**Biaxial strain in the (0001) plane and the density of Al4GaSbAs4 (R3m)**

PBE calculations in VASP locate the biaxial strain in the (0001) plane that gives Al4GaSbAs4 (R3m) a density of 4.004 g/cm³, within 0.007 g/cm³. The available runs cover -2.4, -1.6, -0.8 and 0 % and no settings in between.

Starting at −0.8 %, the result is 4.048 g/cm³.

The current result is too high, and stretching a crystal usually lowers its density. The search therefore tries 0 % next and obtains 4.000 g/cm³. This lies within the tolerance around the target of 4.004 g/cm³, so the search stops after two runs.